## The band gap of crystals with the wurtzite structure compared with a target value

We look for a crystal with a band gap of 3.65 eV, allowing 0.10 eV, among 8 crystals with the wurtzite structure. One candidate at a time is calculated with HSE06 in the unnamed plane-wave code. Values of the volume per atom for all candidates, known from earlier calculations, are given here.

```
candidate	volume per atom (Å³)
MgSe	26.30
InAs	28.53
MgTe	33.82
CuI	28.52
AlN	10.37
MgS	22.67
GaN	11.37
MgO	11.79
```

For crystals with the wurtzite structure, previous results suggest a simple guide: where the volume per atom is larger, the band gap is mostly smaller. The candidates are picked with this in mind.

First calculated is MgO, and the result is 5.16 eV. Because this is too high, we try MgS, which has a larger volume per atom (22.67 Å³), and obtain 4.54 eV. That is too high, so the next candidate has a larger volume per atom: CuI, with 28.52 Å³. It gives 2.62 eV. A linear estimate through the last two results gives a volume per atom of about 25.38 Å³. Next is MgSe, with 26.30 Å³, the closest among the remaining candidates. The result is 3.62 eV. This is close enough to 3.65 eV, so this crystal is the answer to the search.